Calculations with MACE-MPA-0 in MACE 0.3.16 are run on one candidate at a time to find which of 15 crystals that contain oxygen has a density of 6.1 g/cm³, within 0.1 g/cm³.

Before any calculation of the target property, the mean atomic mass of every candidate was already available, as listed below.

| candidate | mean atomic mass (u) |
|---|---|
| Ba3SrTa2In2O12 (I4mm) | 64 |
| RbHf2InO6 (P4/mmm) | 65 |
| SrHfTiPbO6 (I-4) | 62 |
| GaIn3Cu4O8 (P-3m1) | 50 |
| SiCO4 (P-6m2) | 17 |
| Mg2Zn3O5 (I-4m2) | 32 |
| TiRuBi2O6 (C2/m) | 66 |
| ZrPbSeO2 (P4/mmm) | 82 |
| Ti2AlGaO6 (R3) | 29 |
| Ba3Nb2SnO9 (P-3m1) | 57 |
| HfTaGe2O8 (C222) | 53 |
| Ca2ScTaO6 (Pmm2) | 40 |
| Ba2SrTi4PbO12 (I4/mmm) | 48 |
| ZrHfNbGeO8 (P222) | 47 |
| La4Hf3TiO14 (R-3m) | 62 |

Among crystals that contain oxygen, earlier results indicate that a higher mean atomic mass mostly goes with a higher density, so the search was steered by the mean atomic mass of each candidate.

1. The first candidate is ZrPbSeO2, which gives 6.9 g/cm³.
2. Being above the target, this calls for a lower mean atomic mass. The next candidate is therefore TiRuBi2O6, whose mean atomic mass of 66 u leads to 8.5 g/cm³.
3. The result for TiRuBi2O6 moved away from the target, against the rule of thumb, which shows that the mean atomic mass is not all that matters. The search continues from here. Since the value lies above the target, the search moves to a lower mean atomic mass and takes Ca2ScTaO6 (40 u), which yields 4.9 g/cm³.
4. That result is too low, so the next candidate is a crystal with a higher mean atomic mass: HfTaGe2O8, whose mean atomic mass is 53 u. It gives 6.9 g/cm³.
5. From a straight line through the previous two points, the target should correspond to a mean atomic mass of about 48 u. The candidate nearest to this is Ba2SrTi4PbO12, with 48 u, which gives 6.2 g/cm³.

This crystal is therefore the one the search was looking for, found after five runs.